Starting from 11 crystals of the Cu3Au type, candidates were calculated one by one with MACE-MPA-0 in MACE to find one with a maximum zone-centre phonon frequency without LO shift of 147 cm⁻¹, within 6 cm⁻¹. Values of the volume per atom were available from earlier calculations for all candidates. They are collected in the table below.

```
candidate  volume per atom (Å³)
InAg3                    18.993
ZrNi3                    13.321
Ti3Au                    16.824
TaW3                     17.276
LiPt3                    14.395
FePt3                    14.955
Ta3Ni                    15.867
InSn3                    27.461
NiAg3                    16.278
NiW3                     14.611
TiCo3                    11.670
```

The choice of the next candidate was guided by earlier results for crystals of the Cu3Au type: in these, a larger volume per atom was mostly found together with a lower maximum zone-centre phonon frequency without LO shift. The first candidate was LiPt3, with a maximum zone-centre phonon frequency without LO shift of 332 cm⁻¹. Since the value was too high, InSn3 was calculated next, as its volume per atom of 27.461 Å³ was larger. The result was 97 cm⁻¹. The result was below the target, and the next candidate was chosen with a smaller volume per atom. This was InAg3 (18.993 Å³), which gave 132 cm⁻¹. A straight line through the last two results put the target at a volume per atom of about 15.364 Å³. Of the crystals left, FePt3 came nearest (14.955 Å³), and it gave 184 cm⁻¹. From the last two results, a straight line pointed to a volume per atom of about 17.828 Å³. The remaining crystal closest to this was TaW3, with 17.276 Å³. Its result was 151 cm⁻¹. The search ended here, since this crystal was the one being looked for.